Question: which of 12 films with (100) faces reaches an ionisation energy of 6.82 eV, within 0.09 eV? I answer it one calculation at a time, with BLYP in SIESTA 5.4.2. All structures had been relaxed with PBE first.

I start from the band gaps calculated earlier for each candidate.

| candidate | crystal structure | film | band gap (eV) |
|---|---|---|---|
| Ga3SbAs2(100) | I-4m2 | 4.2 Å | 0.99 |
| As2Te3(100) | C2/m | 7.0 Å | 0.65 |
| Ga5Sb2As2P(100) | Imm2 | 4.2 Å | 1.34 |
| TiSiO4(100) | Cmmm | 12.6 Å | 1.36 |
| Ga2InAsP2(100) | Imm2 | 6.1 Å | 0.60 |
| Al2O3(100) | C2/m | 11.6 Å | 4.50 |
| Sc2GeTe3Se(100) | Imm2 | 8.7 Å | 0.52 |
| AlGaO3(100) | – | 12 Å, Al at the surface | 3.00 |
| ScSnSe2I(100) | I-4m2 | 6.8 Å | 0.61 |
| Si5Ge(100) | I-4m2 | 5.9 Å, H-capped | 1.68 |
| AlGa2InO6(100) | – | 12 Å, In at the surface | 2.32 |
| ScAlGa2O6(100) | – | 12 Å, Sc at the surface | 3.36 |

Among films with (100) faces, a larger band gap has mostly gone with a higher ionisation energy in earlier results. This guides my choice.

I begin with Ga2InAsP2(100) and get an ionisation energy of 4.77 eV. Too low a result was obtained, and the next candidate, AlGaO3(100), was picked for its larger band gap of 3.00 eV. Its result is 6.65 eV. Linear estimate: the target lies near a band gap of 3.22 eV. The closest remaining candidate is ScAlGa2O6(100) (3.36 eV), which gives 6.27 eV. ScAlGa2O6(100) went the wrong way, contrary to the rule of thumb. The band gap does not decide everything. The search goes on. Since the target is undershot, the next candidate is Al2O3(100), whose band gap is larger at 4.50 eV, and it returns 6.77 eV. This crystal meets the target. Done after four runs.